### Finding a crystal with a set minimum direct gap among crystals that contain fluorine

My aim is a crystal among 11 crystals that contain fluorine with a minimum direct gap of 4.221 eV, give or take 0.200 eV. I run LDA calculations in Elk 10.4.9 for one candidate after another. For the structures I used geometries previously relaxed with PBEsol.

For every candidate I already have the mean atomic mass, given in this table.

| candidate | structure | mean atomic mass (u) |
|---|---|---|
| BaHF | half-Heusler | 52 |
| HgF2 | fluorite | 80 |
| AlF3 | ReO3 type | 21 |
| PbClF | P4/nmm | 87 |
| Li2ZrF6 | P-31m | 24 |
| SnNF | half-Heusler | 51 |
| KF | rock salt | 29 |
| ScF3 | ReO3 type | 25 |
| InF3 | ReO3 type | 43 |
| CsPbF3 | cubic perovskite | 79 |
| TiNF | half-Heusler | 27 |

Earlier results for crystals that contain fluorine show that those with a higher mean atomic mass mostly have a smaller minimum direct gap, and I used this to guide my choice.

First I calculated ScF3, and the minimum direct gap is 6.725 eV. Above target, so the next candidate is SnNF, with a higher mean atomic mass of 51 u. It gives 0.315 eV. Drawing a straight line through the two latest results suggests a mean atomic mass of roughly 35 u. The closest remaining crystal is KF, at 29 u, which yields 5.908 eV. From a linear estimate over the last two runs, the mean atomic mass should be about 36 u. The closest remaining candidate is InF3 at 43 u, which gives 4.113 eV. I therefore ended the search here, since this is the crystal I set out to find.